At which biaxial strain in the (0001) plane does the band gap of Ga3InTe2Se2 (P3m1) come to 1.11 eV, within 0.02 eV? This is determined with HSE06@PBE in GPAW 26.7.0. All calculations were performed on structures relaxed with PBE+D3(BJ). No settings other than -2.4, -1.6, -0.8 and 0 % were considered in the runs.

The first calculation, at 0 %, results in 0.86 eV. The first run was made at the extreme setting and gave a value that is too low, so only settings on one side remain. The next run, at −0.8 %, gives 1.05 eV. The setting is moved on in the same direction to −1.6 %, as the last step was too short. The result is 1.12 eV. This is within the tolerance, and the search is ended. Interpolation between the runs places exactly 1.11 eV at about −1.486 %.